# Screening of crystals that contain tin by minimum direct gap

Task: among 14 crystals that contain tin, find one with a minimum direct gap of 1.4 eV ± 0.1 eV. Candidates are calculated one by one with r2SCAN in GPAW.

The formation energy of each candidate, taken from earlier calculations, is listed below.

```
candidate    structure  formation energy (eV/atom)
BaSnS2          P2_1/c                       −1.51
Ge2SnO6             C2                       −1.66
SnP2H5CI3         Amm2                       −0.01
Si3Sn              R3m                        0.14
Ge3SnTe2Se2       C2/m                       −0.12
Si2Sn3              Cm                        0.11
Si3Ge2Sn          P3m1                        0.09
K2SnAs2           Ibam                       −0.54
Si4SnC5           Imm2                       −0.06
SiGe4Sn          I-4m2                        0.05
SrSnO3          I4/mcm                       −2.48
HfSnPb2O6         Pmm2                       −2.17
CaSnF6           Fm-3m                       −3.32
CdSnO3            Pnma                       −1.64
```

Previous results show that, for crystals that contain tin, the formation energies and minimum direct gaps mostly move in opposite directions: a higher formation energy goes with a smaller minimum direct gap. The choice was made accordingly.

1. CaSnF6 is calculated first: 6.8 eV.
2. Since the result is too high, Si3Sn follows, its formation energy being higher at 0.14 eV/atom. It gives 0.6 eV.
3. By the linear estimate, the formation energy should be about −0.31 eV/atom. Nearest among the remaining crystals: Ge3SnTe2Se2, −0.12 eV/atom, giving 0.2 eV.
4. The result for Ge3SnTe2Se2 moved away from the target, against the rule of thumb. The formation energy is therefore not all that counts. The search is continued. To raise the value, K2SnAs2 is calculated (formation energy −0.54 eV/atom, lower): 1.4 eV.

The crystal sought is therefore this one. No further candidates were examined.